# A target c-axis product of resistivity and mean free path: choosing among crystals of space group P4/nmm

Here the search runs over crystals, not settings: 14 crystals of space group P4/nmm, each calculated in turn with r2SCAN in the unnamed code, until one has a c-axis product of resistivity and mean free path of 7.9 ×10⁻¹⁶ Ω m² within 0.9 ×10⁻¹⁶ Ω m². Here is the volume per atom of each candidate, as found in earlier calculations.

| candidate | volume per atom (Å³) |
|---|---|
| RuMoN | 11.426 |
| TiCuMo | 14.479 |
| InCu2 | 15.496 |
| TiTaSi | 16.517 |
| MoSiAs | 15.366 |
| ZrTaSi | 18.145 |
| NaCdSi | 22.983 |
| LaRuC | 19.712 |
| ZrAu | 19.921 |
| HfTaSi | 17.704 |
| WSiAs | 15.432 |
| NbWC | 13.104 |
| YTiGa | 21.672 |
| TiNbCu | 15.440 |

We can use a trend from earlier results: in crystals of space group P4/nmm, a larger volume per atom usually comes with a larger c-axis product of resistivity and mean free path. Starting with TiNbCu, we get a c-axis product of resistivity and mean free path of 15.9 ×10⁻¹⁶ Ω m². Too high. We pick a crystal with a smaller volume per atom, NbWC (13.104 Å³), and get 7.6 ×10⁻¹⁶ Ω m². This crystal meets the target within the tolerance, and the search ends after two runs.